At which biaxial strain in the (001) plane does the density of Ru2SiGe (P2_1) come to 9.175 g/cm³, give or take 0.006 g/cm³? We answer this with PBEsol runs in GPAW 26.7.0. The available settings are limited to 0, +0.5, +1 and +1.5 %, and the answer must be sought among these.

We started at +1 % and got 9.220 g/cm³.

+1.5 % is the next setting to try, since the current value is too high and stretching a crystal usually lowers its density. It comes out at 9.176 g/cm³. That meets the target: +1.5 % gives 9.176 g/cm³, after two runs.